We're looking among 8 crystals that contain silicon for one with a maximum atomic spin moment of 1.0 μB, give or take 0.1 μB. Each candidate is calculated with PBEsol+SOC in VASP, one after the other. The structures weren't relaxed again. They had been relaxed with PBEsol before.

Each candidate's density of states near the Fermi level is already known from earlier calculations, and the table shows them.

| candidate | structure | DOS within 0.2 eV of the Fermi level (states/eV per atom) |
|---|---|---|
| CeSi | Pnma | 3.399 |
| MnNiSi | P6_3/mmc | 0.599 |
| MnCo2Si | Heusler | 0.299 |
| Co2ReSi | Heusler | 1.674 |
| Fe2Si | P-3m1 | 0.586 |
| FeCo3Si2 | C2/m | 0.914 |
| Fe2Ni2Pd5Si | P4/mmm | 1.075 |
| Mn3Si | Pm-3n | 1.397 |

So for crystals that contain silicon, the earlier results suggest a rule: when the density of states near the Fermi level is higher, the maximum atomic spin moment is mostly smaller. We use that to pick candidates.

We start with CeSi, and its maximum atomic spin moment comes out at 0.4 μB.

The result is below the target, so we pick a crystal with a lower density of states near the Fermi level, namely Co2ReSi at 1.674 states/eV per atom, and get 1.0 μB.

That is within the tolerance, so this crystal is the one we were looking for, found after two runs.